Calculations with GLLB-SC in GPAW determine at which strain along a shortest lattice vector under uniaxial stress the minimum direct gap of MoSeS (single layer) comes to 2.08 eV within 0.01 eV. A preceding relaxation with PBE provides the crystal structures used here. The available settings are limited to 0, +1.2, +2.4 and +3.6 %.

Our starting point is 0 %, with a result of 2.15 eV. The result at the extreme setting exceeds the target, which leaves settings on a single side. Of these, +2.4 % is the next to run, and it returns 2.01 eV. From a straight line through the two most recent runs, the target lies at roughly +1.2 %. At +1.2 %, the closest available setting, we find 2.08 eV. This lies within the tolerance of the target, and the search ends here.